# Crystals with the half-Heusler structure screened by minimum direct gap

Calculations with G0W0@PBE in VASP are used to find which of 12 crystals with the half-Heusler structure has a minimum direct gap of 0.790 eV. Candidates are taken one by one, and a deviation of up to 0.060 eV is accepted. The crystal structures were relaxed beforehand with r2SCAN. The mean atomic mass of every candidate is known beforehand:

```
candidate  mean atomic mass (u)
TiPtGe                   105.19
YNiBi                    118.86
VFeBi                    105.26
TiCoSb                    76.19
YOF                       41.30
TiNiSn                    75.09
NbFeSb                    90.17
ZrSeO                     62.06
TiRuTe                    92.18
ZrTeO                     78.27
ZrSO                      46.43
YPtSb                    135.25
```

Earlier results for crystals with the half-Heusler structure show that those with a higher mean atomic mass mostly have a smaller minimum direct gap. This guides the choice of the next candidate.

YOF is calculated first. The result is 8.043 eV. Since the value is too high, YPtSb is chosen next for its higher mean atomic mass, 135.25 u. It gives 0.452 eV. The result is below the target. A crystal with a lower mean atomic mass is next, YNiBi at 118.86 u, and it gives 0.814 eV. The result meets the target value 0.790 eV. This crystal is the one sought, found after three runs.